We look for the biaxial strain in the (001) plane that brings the strain normal to the plane of HfCo2Si2 (I4/mmm) to −1.3 %, allowing a deviation of 0.1 %. Each run uses PBE in VASP. Calculations can only be carried out at the following settings: -1.6, -0.8, +0.8 and +1.6 %.

We start at −1.6 %. The result is 1.2 %. The value so far is too high. Since a crystal that is stretched in a plane usually gets thinner across it, the next setting to try is −0.8 %, which gives 0.6 %. A linear estimate based on the last two runs gives about +1.73 %. Running at the nearest setting, +1.6 %, yields −1.3 %. The search is therefore complete after three runs, with the result within the tolerance.